### Finding the shear strain between [1-100] and [11-20] that gives SnS2 (P6_3mc) a chosen band gap

Suppose we need the band gap of SnS2 (P6_3mc) to be 2.26 eV, within 0.01 eV. We find the shear strain between [1-100] and [11-20] that achieves this by calculating with HSE06+D3 in VASP 6.6.1 at one setting after another. Only a fixed set of settings is available for the runs, namely 0, +0.75, +1.5 and +2.25 %.

Our first calculation is at 0 %. The result is 2.35 eV. With the starting setting at one extreme and its result too high, the remaining options all lay in one direction. Following that direction, +1.5 % was run next and gave 2.24 eV.

At 0 % we were on one side of the target and at +1.5 % on the other. The next run, at +0.75 %, sits between the two and gives 2.29 eV. We were not able to reach the target within the tolerance. It lies between the results for +0.75 % and +1.5 %, two neighbouring settings, and no setting exists between them. The best we can report is +1.5 %, with 2.24 eV. A linear estimate places the target of 2.26 eV at about +1.20 %.